The task is to find the pressure that brings the lattice parameter a of TaMoN2 (P-6m2) to 2.9601 Å, within 0.0010 Å. Each run is a calculation with BLYP in SIESTA 5.4.2. Only the settings 0, 2, 4 and 6 GPa are available for the calculations.

Step 1: run at 0 GPa. The value is 2.9677 Å.

We have a value that is too high. It is known that pressure usually shortens the lattice parameters. That points the search toward 4 GPa. With 4 GPa we obtain 2.9524 Å.

We draw a straight line through the last two results. It meets the target near 2.0 GPa. We run at 2 GPa, the closest setting, and get 2.9598 Å.

The result agrees with the target 2.9601 Å within the tolerance. We stop after three runs.